Biaxial strain in the (010) plane required for a target band gap in LuScTa2Se8 (Cm)

The aim was a band gap of 0.442 eV for LuScTa2Se8 (Cm), with a tolerance of 0.030 eV, reached by varying the biaxial strain in the (010) plane. All runs were done in VASP at the PBE level. Runs were available for -3, -1.5, 0, +1.5 and +3 %, and only for these.

The run at 0 % came first and yielded 0.674 eV. A second run was made at -1.5 %, because the value was too high and one run did not show the direction. This run gave 0.530 eV. A linear estimate from the last two runs put the target at about -2.4 %. The run was made at -3 %, the closest setting available, and gave 0.367 eV. Between the neighbouring settings -3 % and -1.5 %, the results bracketed the target of 0.442 eV, yet neither lay within the tolerance. The nearer of the two was -3 %, at 0.367 eV. Interpolating in a straight line gave about -2.3 % for the target.